### Which strain along [11-20] under uniaxial stress gives ReSnSe2S2 (P3m1) the wanted mean nearest-neighbour distance

The goal is the strain along [11-20] under uniaxial stress that brings the mean nearest-neighbour distance of ReSnSe2S2 (P3m1) to 2.519 Å, with a tolerance of 0.001 Å. The runs use PBE+D3(BJ) in the unnamed plane-wave code. For this question, the workflow performs runs at -3, -2, -1 and 0 % and at no intermediate setting.

At 0 %, the first calculation yields 2.545 Å.

The value so far is too high. Since stretching a crystal usually moves its atoms apart, the search moves to -2 %, which gives 2.519 Å. The result matches the target of 2.519 Å within the tolerance, and the search stops after two runs.